**Debye temperature of crystals of space group P4/mmm and selection of a candidate**

Among 14 crystals of space group P4/mmm, a crystal with a Debye temperature of 711.73 K ± 30.00 K is sought. Candidates are calculated one after another using VASP 6.6.1 at the r2SCAN level.

The following values of volume per atom were taken from earlier calculations on the candidates.

| candidate | volume per atom (Å³) |
|---|---|
| HgCdSe2 | 23.40 |
| CuGePF | 14.62 |
| YBi2ClO4 | 16.75 |
| Sr2CaAsBr3 | 33.39 |
| TiNbC2 | 10.85 |
| Ba2TaAlO6 | 12.87 |
| CdHgS2 | 20.76 |
| ZrTiPb2O6 | 13.37 |
| Pb2SeS | 28.13 |
| VGa | 13.74 |
| K2NiCl4 | 28.36 |
| TiAlN2 | 9.03 |
| AuPt | 16.37 |
| NbRh | 15.63 |

Earlier results for crystals of space group P4/mmm show that those with a larger volume per atom mostly have a lower Debye temperature. This is used to guide the choice of candidates.

1. A first calculation for AuPt gave a Debye temperature of 176.00 K.
2. To bring the value up, the next pick had a smaller volume per atom. It was TiAlN2, whose volume per atom was 9.03 Å³, and the result was 1021.17 K.
3. A linear estimate from the last two points places the target near a volume per atom of 11.72 Å³. The closest remaining candidate is TiNbC2, at 10.85 Å³, which yielded 869.36 K.
4. Joining the last two results by a straight line, the target corresponds to a volume per atom of approximately 12.74 Å³. The calculation for Ba2TaAlO6, the nearest remaining candidate at 12.87 Å³, gave 557.87 K.

The search was ended without a match. On the basis of the results so far and the rule that guided the search, the wanted crystal is expected to have a volume per atom between 10.85 Å³ and 12.87 Å³, but none of the untried candidates falls in that range. The closest result was obtained for Ba2TaAlO6, at 557.87 K.